Which of 8 crystals of space group Pm that contain sulfur has a minimum direct gap of 1.05 eV, within 0.03 eV? To answer this, candidates are calculated one after another with rev-vdW-DF2 in VASP. The mean atomic mass is already known for each candidate and is listed in the table below.

```
candidate    mean atomic mass (u)
Sn8Te3Se4S                  105.0
Pb8Te3Se4S                  149.3
Pb8Te2Se5S                  146.2
WMo3Te5S3                   100.5
Ge4SeS3                      58.2
Pb8Te2Se3S3                 140.4
W2Mo2Te5S3                  107.8
GeSnPb2S4                    91.7
```

The next candidate was chosen using a trend from earlier results for crystals of space group Pm that contain sulfur: a higher mean atomic mass mostly goes with a smaller minimum direct gap. Starting with W2Mo2Te5S3, the calculated minimum direct gap is 0.34 eV. The value lies below the target. The next candidate, Ge4SeS3, has a lower mean atomic mass of 58.2 u and gives 1.15 eV. Because this is too high, we move to a higher mean atomic mass and calculate GeSnPb2S4, whose mean atomic mass is 91.7 u. This gives 1.05 eV. This crystal meets the target within the tolerance, which ended the search after three runs.